# Search for a target effective electron mass among crystals that contain aluminium

The search seeks, among 12 crystals that contain aluminium, one with an effective electron mass of 0.357 mₑ to within 0.020 mₑ, calculating each candidate in turn with r2SCAN in VASP 6.6.1.

For each candidate, the band gap from earlier calculations is as follows.

| candidate | structure | band gap (eV) |
|---|---|---|
| Al7As5P2 | R3m | 1.73 |
| AlInO3 | I4/mcm | 1.35 |
| Al2Ga3P5 | R3m | 1.80 |
| Al4SbAs2P | I-4 | 1.39 |
| Y3AlInN5 | R3m | 1.43 |
| Sc3Zn2AlO8 | R-3m | 3.87 |
| La2LuAlO6 | C2/m | 4.26 |
| Al5Ga3Sb4As4 | Pm | 0.37 |
| AlGaCu2O4 | Imm2 | 1.80 |
| Al4AsP3 | P-43m | 1.62 |
| Al2InAsP2 | P3m1 | 1.70 |
| Al5Sb3As2 | R3m | 0.82 |

Earlier results for crystals that contain aluminium show that those with a larger band gap mostly have a larger effective electron mass, which guides the choice of candidates. The first calculation, of Al4SbAs2P, yields 0.287 mₑ. Since the value is too low, Al2InAsP2 follows, with its larger band gap of 1.70 eV. The result is 0.344 mₑ. It is thus the crystal sought, found after two runs.